Which pressure brings the volume per atom of Ni8SiGe3 (Imm2) to 11.28 Å³, within 0.03 Å³, can be answered with MACE-MPA-0 calculations in MACE, and that is what was done here. Keep in mind that the available settings are limited to 0, 3, 6 and 12 GPa.

Starting at 0 GPa, the calculation yields 11.66 Å³. At this point the result is too high. We know that pressure lowers the volume per atom, so the search moves to 6 GPa, and that run gives 11.30 Å³. That meets the target within the tolerance, so we can stop here.